The target is a density of states near the Fermi level of 0.51 states/eV per atom, within 0.02 states/eV per atom, among 10 crystals that contain rhodium. Each candidate's density of states near the Fermi level is calculated in turn with r2SCAN+rVV10 in VASP. These values rest on structures relaxed with r2SCAN. The candidates and their known mean atomic masses are as follows.

```
candidate    structure  mean atomic mass (u)
RhB          NiAs type                  56.9
AlRhRuW           P4mm                 103.7
NbRh3       Cu3Au type                 100.4
RhGe       zinc blende                  87.8
RhGe              Pnma                  87.8
Rh3Pb2Se2         R-3m                 125.9
RhRu              C2/m                 102.0
RhPb2           I4/mcm                 172.4
RhGe          wurtzite                  87.8
RhRu7            P-6m2                 101.3
```

Earlier results for crystals that contain rhodium point to a rule that holds for most of them: a higher mean atomic mass goes with a higher density of states near the Fermi level. The candidates were picked on that basis.

1. The first candidate is RhRu7, with a density of states near the Fermi level of 0.80 states/eV per atom.
2. Above the target. RhB has a lower mean atomic mass, 56.9 u, and gives 0.12 states/eV per atom.
3. The result is below the target, so I took NbRh3, with a higher mean atomic mass of 100.4 u. It gives 0.52 states/eV per atom.

This is the crystal in question. The search is finished after three runs.